At which pressure does the volume per atom of TaVO5 (P2/m) come to 11.461 Å³, to within 0.050 Å³? Calculations with PBEsol in VASP 6.6.1 are used to find out. Runs are limited to 0, 2.5, 5 and 10 GPa.

The first run, at 0 GPa, gives 12.528 Å³. The last value is too high. Because pressure lowers the volume per atom, the search moves to 5 GPa. The result there is 11.929 Å³. The linear estimate is 8.9 GPa. The next run is therefore at 10 GPa, and it gives 11.441 Å³. The deviation from the target is within the tolerance, which ends the search.